We look for a substitution energy of 4.972 eV, within 0.300 eV, among 10 nitrogen-doped crystals. Each candidate is calculated separately. The method is PBEsol, the program Quantum ESPRESSO. The table shows the change in volume per atom for each candidate. These values come from earlier calculations.

\begin{tabular}{lrrr}
\hline
candidate & crystal structure & defect & change in volume (\%) \\
\hline
ZrSi3O8 & C2 & N-doped, cell of 24 atoms & 1.968 \\
InCu7O4 & P2/m & N-doped, cell of 24 atoms & -1.314 \\
Li3ClO & Pm-3m & N-doped, cell of 40 atoms & 1.399 \\
Ti2Si3C5 & Cm & N-doped, cell of 30 atoms & -0.843 \\
IrO2 & Pa-3 & N-doped, cell of 24 atoms & -0.115 \\
Ba3SrNb2O9 & P-3m1 & N-doped, cell of 30 atoms & 0.549 \\
Ca3PbO & Pm-3m & N-doped, cell of 35 atoms & 0.492 \\
RuO2 & P4\_2/mnm & N-doped, cell of 24 atoms & 0.354 \\
Hf3TiC4 & Pm-3m & N-doped, cell of 32 atoms & -0.334 \\
Ti4Al2BC & P-3m1 & N-doped, cell of 32 atoms & -0.701 \\
\hline
\end{tabular}

Earlier results for nitrogen-doped crystals show a pattern. Those with a larger change in volume per atom mostly have a higher substitution energy. We use this to choose the next candidate.

1. We begin with N-doped Ti2Si3C5 and obtain −2.078 eV.
2. Too low. We need a larger change in volume per atom, so we take N-doped Li3ClO (1.399 %). It gives 6.054 eV.
3. The result is too high. A crystal with a smaller change in volume per atom should help. We choose N-doped Ba3SrNb2O9, at 0.549 %, and get 5.112 eV.

The result is close enough to 4.972 eV, and the search stops here.